At which biaxial strain in the (001) plane does the density of Zn2TeSe (Pm) reach 5.589 g/cm³, within 0.009 g/cm³? Calculations with PET-OMat-S+D3(BJ) in UPET answer this. Runs can be performed at -2.25, -1.5, -0.75 and 0 % and at no other setting.

First run: 0 %, with 5.529 g/cm³. Because stretching a crystal usually lowers its density, a value that is too low calls for a move to −1.5 %. That setting gives 5.644 g/cm³. By a straight line through the last two results, the target lies at about −0.78 %. Run at the nearest setting, −0.75 %: 5.585 g/cm³. The target 5.589 g/cm³ is met within the tolerance, which ends the search after three runs.